Which biaxial strain in the (001) plane brings the mean nearest-neighbour distance of BaSrZn2S2O2 (Amm2) to 2.259 Å? We accept results within 0.001 Å. Each run is done with UPET at the PET-OMat-S+D3(BJ) level. Only the settings -2.25, -1.5, -0.75 and 0 % are available for runs.

The first run, at -0.75 %, gives 2.264 Å. The search stands at a value that is too high. It is known that stretching a crystal usually moves its atoms apart. Following that, the next setting is -1.5 %. It gives 2.258 Å. This matches 2.259 Å within the tolerance. No further runs are needed. Interpolated between the runs, the setting for exactly 2.259 Å is about -1.375 %.